Goal: find the pressure at which the volume per atom of Li2TaNbO6 (R-3) is 10.774 Å³, give or take 0.030 Å³. The calculations are done with PET-OMat-S in UPET 0.3.1. Runs can only be done at the following settings: 0, 2.5, 5 and 7.5 GPa.

The first result, at 5 GPa, is 10.596 Å³.
The value so far is too low. Since pressure lowers the volume per atom, the next setting to try is 0 GPa, and it gives 10.956 Å³.
A linear estimate from the last two runs gives about 2.5 GPa. The nearest setting we can use is 2.5 GPa, and it gives 10.767 Å³.
The target of 10.774 Å³ is met within the tolerance, and the search ends here.